Among 11 films with (010) faces, I looked for one with an electron affinity of 1.188 eV (within 0.100 eV), calculating the candidates one after another with r2SCAN in VASP 6.6.1. From earlier calculations, the band gap of each candidate is already known:

| candidate | crystal structure | film | band gap (eV) |
|---|---|---|---|
| MgZn2Se3(010) | Imm2 | 6.1 Å | 2.70 |
| AlGaAsP(010) | Cm | 5.9 Å | 0.70 |
| Ca2PbO4(010) | Pbam | 4.9 Å | 2.25 |
| CsBaI3(010) | Pnma | 7.9 Å | 4.01 |
| Ga3As2P(010) | Imm2 | 17.8 Å | 1.21 |
| GaAlN2(010) | Cm | 4.7 Å | 2.03 |
| HfSiO4(010) | Cmmm | 9.8 Å | 1.66 |
| BeCd4Te3Se2(010) | Cm | 6.5 Å | 2.04 |
| Mg3ZnCd2Te6(010) | Cm | 13.6 Å | 2.27 |
| CaAl2O4(010) | P2_1/m | 5.7 Å | 4.37 |
| Ta2O5(010) | Pmmn | 6.5 Å | 2.37 |

In earlier results for films with (010) faces, those with a larger band gap have mostly had a smaller electron affinity, and this guides the choice here.

First up is Ta2O5(010), with a result of 3.498 eV. As the result lies above the target, the search continues with CaAl2O4(010), where the band gap is larger at 4.37 eV, and obtains 1.201 eV. Since this meets the target value 1.188 eV, the search is finished.